**Finding a crystal with the right Young's modulus among crystals that contain gallium**

Among 12 crystals that contain gallium, we are looking for one with a Young's modulus of 23.37 GPa, within 0.90 GPa. We compute the Young's modulus for one crystal after another, using rVV10 in the unnamed code.

Each candidate's formation energy is already known from earlier calculations, and the table collects them:

| candidate | structure | formation energy (eV/atom) |
|---|---|---|
| GaInS2 | P6_3mc | -0.6510 |
| Ga2TeSe2 | R-3m | -0.3049 |
| Ga2SeS4 | C2/m | -0.5134 |
| Ga4BiSb3 | I4mm | 0.0326 |
| Ga2Fe2O5 | P-3m1 | -1.4991 |
| GaInSe2 | R3m | -0.4958 |
| Ga2SeS | Cm | -0.6495 |
| Ga2Te2Se | R-3m | -0.1997 |
| GaInGe2Te6 | P312 | -0.1247 |
| Ga4Te3S | Cm | -0.4031 |
| Ga3InS4 | P3m1 | -0.6954 |
| TiGaCl6 | R3 | -1.5297 |

Earlier results for crystals that contain gallium show that those with a higher formation energy mostly have a lower Young's modulus, and we use this to guide the choice.

1. Our first choice is Ga2Fe2O5, and we get 116.38 GPa.
2. The result exceeds the target, so a higher formation energy is needed. GaInGe2Te6 has -0.1247 eV/atom and gives 33.09 GPa.
3. Too high. Ga4BiSb3, whose formation energy is 0.0326 eV/atom, is higher in formation energy and gives 23.68 GPa.

This is the crystal we were looking for, so the search ends here.